# Screening crystals of space group Pmc2_1 for a target formation energy

We search 10 crystals of space group Pmc2_1 for a formation energy of -0.612 eV/atom, within 0.080 eV/atom, running PBE in VASP 6.6.1 on a single candidate at each step.

The table below collects the mean nearest-neighbour distance of the candidates from earlier calculations.

```
candidate	mean nearest-neighbour distance (Å)
Ce2InCoAg	2.7354
ZrTa3Si2	2.6261
Cu2IBr	2.5316
Hf2TeSO10	1.7296
ScNbO4	2.0102
NbGaO4	1.9428
AlGaSbN	2.1522
AlGaAsN	2.0988
LiHO	1.3167
AlGaPN	2.0669
```

The search draws on earlier results for crystals of space group Pmc2_1, which show that a larger mean nearest-neighbour distance mostly comes with a higher formation energy. A calculation on ScNbO4 opens the search and returns -3.043 eV/atom. To bring the result up toward the target, we choose a larger mean nearest-neighbour distance: Ce2InCoAg with 2.7354 Å, giving -0.295 eV/atom. A linear estimate from the last two results points to a mean nearest-neighbour distance near 2.6517 Å. The closest remaining candidate is ZrTa3Si2, at 2.6261 Å, and it yields -0.595 eV/atom. With this result, the crystal matches the target, and the search finishes.